## Strain along [0001] under uniaxial stress and the volume per atom of Ga2CS (R3m)

Calculations with PBE, performed in VASP 6.6.1, are used to determine the strain along [0001] under uniaxial stress at which Ga2CS (R3m) attains a volume per atom of 16.726 Å³, within 0.030 Å³. The admissible settings for a run are limited to -2, -1, 0, +1 and +2 %.

The search begins at 0 %, where the result is 16.590 Å³. At this stage the result was too low. It is known that stretching a crystal usually gives it more volume. Accordingly, the search moved to +1 %, where the calculated value was 16.723 Å³. This result lies within the tolerance, and the search ended.